# Which of the crystals that contain selenium has the wanted band gap

The task: among 8 crystals that contain selenium, find one with a band gap of 1.379 eV, give or take 0.040 eV. Each candidate is calculated separately with PBE0, using VASP 6.6.1. Keep in mind that the geometries come from an earlier relaxation with PBE+D3(BJ).

Each candidate's mean atomic mass is known in advance and listed here.

```
candidate,structure,mean atomic mass (u)
Sb8SeS11,Pm,70.3
Bi4Se5S,Pm,126.3
Sb2SeS2,Pnma,77.3
Hf2Se3S,P-3m1,104.3
Ga6TeSe3S2,P321,70.6
GaIn3Se4,P3m1,91.3
Hf2TiSe3S3,P3m1,82.0
HfTiSn3Se5S5,P3m1,75.8
```

For crystals that contain selenium, earlier results show the mean atomic mass and the band gap mostly moving in opposite directions, so a higher mean atomic mass suggests a smaller band gap. That guides our choice. Starting with GaIn3Se4, we get 1.797 eV. Since the result exceeds the target, the next candidate has a higher mean atomic mass. This is Hf2Se3S (104.3 u), which gives 1.590 eV. That's above the target. Next is Bi4Se5S, whose mean atomic mass is higher at 126.3 u, and it gives 1.381 eV. The result is close enough, so the search can stop here with this crystal.